Suppose we need a volume per atom of 17.787 Å³, within 0.400 Å³, and have 11 crystals that contain aluminium to choose from. Using r2SCAN in VASP 6.6.1, we calculate the volume per atom of one candidate after another. Here are the candidates with their known mean atomic mass:

```
candidate	mean atomic mass (u)
Al2Ni3Cu3 (R-3m)	52.6
LiAlAg2 (Heusler)	62.4
CsKAl2F8 (P-4m2)	31.5
YAlGaN3 (Imm2)	37.9
TaNb2AlW4 (P4/mmm)	141.1
Nb6AlSn (Pm-3)	87.9
AlIn3BP5 (Cm)	53.7
Ti2AlN (P6_3/mmc)	34.2
Li4AlGa3O8 (P1)	24.5
ZrAl3 (Cu3Au type)	43.0
AlGaIn2Sb3As (Amm2)	95.8
```

Among crystals that contain aluminium, a higher mean atomic mass mostly goes with a larger volume per atom, according to earlier results. This helps us choose.

1. The calculation for Li4AlGa3O8, the first candidate, gives 10.581 Å³.
2. Since the value is too low, the next candidate has a higher mean atomic mass: LiAlAg2 with 62.4 u, giving 15.459 Å³.
3. A straight line through the last two results puts the target at a mean atomic mass of about 80.5 u. Of the crystals left, Nb6AlSn (87.9 u) comes nearest, and it gives 17.994 Å³.

This is the crystal we were looking for.